At which strain along [001] under uniaxial stress does the c-axis phonon-limited resistivity at 300 K of ZrH2 (I4/mmm) reach 11.2 μΩ cm, within 0.1 μΩ cm? Calculations with PBEsol in the unnamed code answer this. Keep in mind that the crystal can be computed at -3.6, -2.4, -1.2 and 0 % only.

We start at 0 %. The result is 12.3 μΩ cm. Next comes −1.2 %, which gives 11.2 μΩ cm. It is chosen because the first run, made at the extreme setting, gave a value that was too high, so only settings on the opposite side are left to try. No more runs are needed, since this result is within the tolerance of the target.